I looked for the strain along [1-100] under uniaxial stress that brings the volume per atom of Al2Ga3Sb5 (R3m) to 29.07 Å³, within 0.03 Å³, using PBEsol in VASP and trying one setting after another. Bear in mind that the calculations can be set up at -1.5, 0, +1.5 and +3 % and at no other settings.

The first run, at 0 %, gave 28.87 Å³.

The value so far was too low, and since stretching a crystal usually gives it more volume, the next setting had to lie on the side that corrects this. I chose +3 %, which gave 29.32 Å³.

A linear estimate from the last two runs gives roughly +1.3 %, and since +1.5 % is the nearest available setting, I ran that and obtained 29.09 Å³.

Since this lies within the tolerance, the search was complete after three runs.